The aim here is to find the biaxial strain in the (001) plane at which the mean nearest-neighbour distance of GaBP2 (P-4m2) reaches 2.093 Å, to within 0.001 Å. This was done with calculations using PET-MAD-S 1.6 in UPET 0.3.1. Because the available runs cover just -1.5, -1, -0.5 and 0 %, the question can only be answered to the resolution of these settings.

A first run was made at 0 %, and the result is 2.110 Å. It is known that stretching a crystal usually moves its atoms apart. As the result up to this point was too high, this pointed towards −1 %, which gave 2.099 Å. A straight line through the last two runs reaches the target at about −1.55 %. The nearest available setting is −1.5 %, which gives 2.094 Å. The result is within the tolerance of the target, so the search finished after three runs.

The runs are set out below in the order they were done.

| strain (%) | mean nearest-neighbour distance (Å) |
|---|---|
| 0 | 2.110 |
| −1 | 2.099 |
| −1.5 | 2.094 |